**A search over the pressure for a target Fermi velocity of Ta (bcc)**

The aim is to find the pressure at which the Fermi velocity of Ta (bcc) equals 6.13 ×10⁵ m/s to within 0.01 ×10⁵ m/s. I use PBEsol calculations carried out with GPAW 26.7.0. Calculations were feasible at 0, 1.5, 3 and 4.5 GPa and at no other setting.

I start at 4.5 GPa and obtain 6.25 ×10⁵ m/s. I began at an extreme of the setting range and obtained a value above the target. That left settings on one side only, and I continued with 3 GPa, which yielded 6.20 ×10⁵ m/s. The last two runs, joined by a straight line, put the target at roughly 0.9 GPa. At 1.5 GPa, the nearest available setting, I find 6.15 ×10⁵ m/s. The change was in the right direction yet too small. I move further, to 0 GPa, and obtain 6.09 ×10⁵ m/s. The search ended without a match. Between the adjacent settings 0 GPa and 1.5 GPa, the result passes through 6.13 ×10⁵ m/s, but neither run falls within the tolerance. Of the two, 1.5 GPa comes closest with 6.15 ×10⁵ m/s. Interpolating linearly, I estimate that the target corresponds to about 1.0 GPa.